For GdMgHgPt (F-43m), what pressure gives a Fermi velocity of 6.782 ×10⁵ m/s within 0.010 ×10⁵ m/s? Calculations with PBE, done in the unnamed plane-wave code, will tell us. Only a fixed set of settings is available for the runs, namely 0, 1.5, 3 and 4.5 GPa.

We begin at 1.5 GPa and obtain 6.683 ×10⁵ m/s. That is lower than we want. One run alone does not show which way the setting should change, so a second run follows at 0 GPa, giving 6.584 ×10⁵ m/s. The last two runs define a straight line, and it meets the target at about 3.0 GPa. Since 3 GPa is the nearest setting we can use, we run there and find 6.750 ×10⁵ m/s. The last step went the right way, but not far enough, so we go further, to 4.5 GPa. This gives 6.807 ×10⁵ m/s. We were not able to reach the target within the tolerance. It lies between the results for 3 GPa and 4.5 GPa, two neighbouring settings, and no setting exists between them. The best we can report is 4.5 GPa, with 6.807 ×10⁵ m/s. A linear estimate places the target of 6.782 ×10⁵ m/s at about 3.8 GPa.